The task: among 11 crystals of space group Immm, find a crystal with a Young's modulus of 231.6 GPa, within 8.0 GPa. UPET with PET-OMat-S calculates one candidate after another. We know the volume per atom of each candidate from earlier calculations, and the table shows these values.

| candidate | volume per atom (Å³) |
|---|---|
| Sr3As2 | 40.8 |
| Mn3Fe6Si2Ge | 11.1 |
| Zr2HfTi2N5 | 11.1 |
| Al3CoPtRh | 13.3 |
| Zr2NbCN2 | 12.0 |
| TbIrSi2 | 18.0 |
| Zr2HfN3 | 12.0 |
| MnFeNiPt5 | 14.5 |
| Hf2TiV2N5 | 10.3 |
| Co2Cu3 | 11.5 |
| Ti3CN2 | 9.8 |

The choice follows a trend from earlier results for crystals of space group Immm: those with a larger volume per atom mostly have a lower Young's modulus.

1. The first candidate, Mn3Fe6Si2Ge, gives 307.7 GPa.
2. Too high, so we pick a crystal with a larger volume per atom, namely TbIrSi2 at 18.0 Å³. It yields 178.7 GPa.
3. A straight line through the last two results puts the target at a volume per atom of about 15.2 Å³. Among the crystals left, MnFeNiPt5 comes nearest with 14.5 Å³, and it gives 229.7 GPa.

That matches the target of 231.6 GPa, and the search stops after three runs.